An effective electron mass of 0.510 mₑ, within 0.020 mₑ, is sought among 12 crystals of four elements. The effective electron mass of each candidate is obtained separately from a PBEsol calculation in GPAW. Structural relaxation was done separately, with PBE, prior to the calculations reported here.

The table below lists the band gap for each candidate, taken from earlier calculations.

| candidate | band gap (eV) |
|---|---|
| AlIn2As2P (Cm) | 0.40 |
| Sr2ZrHfO6 (I4/m) | 3.74 |
| MgPbSeS (R3m) | 0.71 |
| Sc2AlGaO6 (Cm) | 2.72 |
| HfSi2SnO8 (Cm) | 2.57 |
| MgZnCd8Se10 (Pm) | 0.52 |
| AlInCu2S4 (P-3m1) | 1.31 |
| Mg2Cd2Te3Se (Amm2) | 1.03 |
| LaYBr3Cl3 (P-6) | 3.35 |
| LiCdAsO4 (I-4) | 2.50 |
| CsRbHfF6 (P3m1) | 6.99 |
| Mg2Cd2TeSe3 (Pmm2) | 0.88 |

Earlier results for crystals of four elements show that those with a larger band gap mostly have a larger effective electron mass, and this guides the choice of candidates.

First to be calculated is Mg2Cd2Te3Se, which comes out at 0.116 mₑ. To bring the result up, a crystal with a larger band gap is needed, and LiCdAsO4, with a band gap of 2.50 eV, gives 0.458 mₑ. A linear estimate through the previous two points places the target at a band gap near 2.72 eV. Of the untried candidates, Sc2AlGaO6 with 2.72 eV lies closest and comes out at 0.526 mₑ. The result lies within the allowed deviation from the target, and this crystal ends the search.